Out of 12 films with (11-20) faces, the goal is one with an electron affinity of 2.24 eV, within 0.08 eV. Candidates are calculated one after another with r2SCAN in VASP 6.6.1. Previous calculations have already provided the band gap of all candidates, as shown here:

```
candidate          crystal structure    film  band gap (eV)
MgGeSb2(11-20)                  P3m1   8.9 Å          0.171
Al2GaIn2P5(11-20)                R3m   4.0 Å          2.373
AlInO3(11-20)                    R3m   8.1 Å          2.095
MgZnO2(11-20)                   P3m1   8.2 Å          2.624
Al3Ga2As5(11-20)                 R3m   6.0 Å          0.614
NaBiO3(11-20)                    R-3   5.6 Å          1.426
LaAlO3(11-20)                   R-3c  10.7 Å          4.256
CdZnS2(11-20)                   P3m1   7.9 Å          2.601
InBP2(11-20)                     R3m   5.4 Å          0.235
ZnS(11-20)                       R3m   3.8 Å          3.493
ZnCd4Te4Se(11-20)                R3m   4.5 Å          2.382
Al2In3As5(11-20)                 R3m   8.4 Å          1.493
```

A rule of thumb from earlier work on films with (11-20) faces: where the band gap is larger, the electron affinity is mostly smaller. This guides the choice here.

The first candidate is Al2GaIn2P5(11-20), and its electron affinity comes out at 3.59 eV.

To bring the value down, the next candidate needs a larger band gap. That is ZnS(11-20), with 3.493 eV, which gives 2.91 eV.

We are above the target, so I chose LaAlO3(11-20), which has a larger band gap (4.256 eV). The calculation gives 2.19 eV.

The answer is LaAlO3(11-20), with 2.19 eV, found after three runs.